Setting the biaxial strain in the (001) plane to hit a target band gap for BaSrTi2O6 (P4mm)

The band gap of BaSrTi2O6 (P4mm) should come to 2.251 eV, within 0.010 eV. I searched for the biaxial strain in the (001) plane that does this, using rSCAN in VASP. The calculations can only be done at -1.5, 0, +1.5 and +3 %, so those are the values to pick from.

The starting point was 0 %, which gave 2.191 eV. That was below the target, and one run can't show the direction. A second run at −1.5 % gave 2.251 eV. This lies within the tolerance of the target. The search took two runs.